At which biaxial strain in the (0001) plane does the mean nearest-neighbour distance of SiC (P6_3mc) reach 1.8986 Å, within 0.0004 Å? We answer this with calculations using r2SCAN in GPAW. Settings in between cannot be run. The allowed settings are 0, +1.2, +2.4 and +3.6 %.

A first run at 0 % gives 1.8873 Å. The last result was too low. The next step follows from the fact that stretching a crystal usually moves its atoms apart. We therefore try +2.4 %. The run gives 1.8984 Å. This result matches 1.8986 Å within the tolerance. So the search is complete.